Finding a crystal with a chosen work function among films that contain silicon

The task is to find, among 16 films that contain silicon, a crystal with a work function of 3.428 eV, to within 0.070 eV. Each candidate is calculated separately with PBEsol in VASP. The mean nearest-neighbour distance of each candidate has been calculated before. These results are collected below.

| candidate | crystal structure | film | mean nearest-neighbour distance (Å) |
|---|---|---|---|
| Co2SiGe(100) | P2_1 | 9.0 Å | 2.3113 |
| CoRh2Si2(0001) | – | 10 Å, Co at the surface | 2.3542 |
| ZrHfSi2(110) | P4/mmm | 8.0 Å | 2.6211 |
| NaAlSi(100) | P4/nmm | 16.4 Å | 2.7098 |
| Zr2Ti3Si10(001) | – | 11 Å, Zr at the surface | 2.5428 |
| Si3C(11-20) | P3m1 | 5.1 Å | 1.9465 |
| TaSiGe(0001) | P3_212 | 6.7 Å | 2.6166 |
| TiWSi4(010) | Amm2 | 6.7 Å | 2.5137 |
| SiC7(11-20) | P3m1 | 4.0 Å | 1.4857 |
| ZrPtSi2(100) | Pmn2_1 | 4.1 Å | 2.4999 |
| Ni2SiGe(100) | P2_1 | 13.7 Å | 2.3392 |
| HfTiSi2(11-20) | R-3m | 7.6 Å | 2.5446 |
| Pd2SiGe(100) | P2_1 | 9.8 Å | 2.4655 |
| CoReSi2(001) | P2_1 | 9.3 Å | 2.3405 |
| ZrCuSiP(100) | P4/nmm | 5.3 Å | 2.4295 |
| NbWMoSi6(100) | Fmm2 | 9.1 Å | 2.5581 |

In earlier results for films that contain silicon, crystals with a larger mean nearest-neighbour distance mostly show a smaller work function. The choice of candidate follows this trend.

First in line is SiC7(11-20). The calculated work function is 5.211 eV. We are above the target, so the next crystal should have a larger mean nearest-neighbour distance. NbWMoSi6(100) fits, with 2.5581 Å, and gives 4.200 eV. Too high. To bring the value down, we move to a larger mean nearest-neighbour distance. The next candidate is NaAlSi(100) with 2.7098 Å, and it gives 3.405 eV. The result lies within the tolerance, so we have found the crystal we wanted after three runs.